Here, PBE+D3(BJ) calculations in VASP locate the biaxial strain in the (001) plane that gives Li2TeO3 (C2/c) a minimum direct gap of 3.37 eV to within 0.01 eV. Runs are possible at -3.6, -2.4, -1.2 and 0 % only.

The first run, at -2.4 %, gives 3.44 eV.

The value is too high, and a single run gives no direction, so the next run uses 0 %. It yields 3.57 eV.

By a linear estimate from the last two runs, the target lies at about -3.7 %. At the nearest setting, -3.6 %, the result is 3.37 eV.

This result is close enough to 3.37 eV, and the search ends after three runs.